## Screening crystals of space group R3 that contain oxygen by transverse speed of sound

Which of 13 crystals of space group R3 that contain oxygen has a transverse speed of sound of 3.69 km/s, within 0.06 km/s? I calculate the transverse speed of sound with rigid-ion Morse in LAMMPS, one candidate at a time.

I do not need to calculate the mean atomic mass. It is known for all candidates and listed here.

| candidate | mean atomic mass (u) |
|---|---|
| LiAlSn2O6 | 36.73 |
| ScAlO3 | 23.99 |
| Mg4SiGeSn2O12 | 31.37 |
| Mg2Zn2GeSn3O12 | 40.01 |
| Mg2Zn2Ge3SnO12 | 35.40 |
| ZrMn2GeO6 | 36.97 |
| BaZrFe2O6 | 43.62 |
| Ca2TiSnO6 | 34.27 |
| ZrTiCoNiO6 | 35.27 |
| ScAl3O6 | 22.19 |
| CaMgSn2O6 | 39.78 |
| MgZnSiGeO6 | 28.64 |
| Mg3ZnSi2Sn2O12 | 31.19 |

Within crystals of space group R3 that contain oxygen, the earlier data show that a higher mean atomic mass usually means a lower transverse speed of sound. This guides which crystal I look at next. For BaZrFe2O6, the first crystal I calculate, the result is 3.43 km/s. The value falls short of the target, so I move to Mg2Zn2GeSn3O12, whose mean atomic mass of 40.01 u is lower. The calculation gives 3.34 km/s. I expected Mg2Zn2GeSn3O12 to come closer, but its result moved away from the target. The mean atomic mass is clearly not all that counts, so I continue. Since the value is too low, I choose a crystal with a lower mean atomic mass, namely LiAlSn2O6 at 36.73 u. Its result is 3.55 km/s. From the last two results, a straight line suggests a mean atomic mass near 34.54 u. I take Ca2TiSnO6, the nearest of those left at 34.27 u, and obtain 3.93 km/s. If I draw a straight line through the last two results, the target falls at a mean atomic mass of about 35.82 u. The closest remaining candidate is Mg2Zn2Ge3SnO12, at 35.40 u, and it yields 3.71 km/s. This is the crystal I was looking for, so the search ends here.